# Lattice parameter a of Al4Sb3P (P-43m) as a function of share of Sb replaced by As

This search uses PBE in VASP to find out at which share of Sb replaced by As the lattice parameter a of Al4Sb3P (P-43m) comes to 5.676 Å, within 0.020 Å. Runs can be done only at 0, 33.3, 66.7 and 100 %, and at no other settings.

First up is 0 %, giving 6.045 Å. Run one used an extreme setting, and its value was too high. That leaves settings on one side only, and 66.7 % comes next, giving 5.799 Å. Since the last step helped but fell short, we continue to 100 %. The result is 5.674 Å. This result is within tolerance, and the search is done. By interpolation, the setting for exactly 5.676 Å would be about 99.5 %.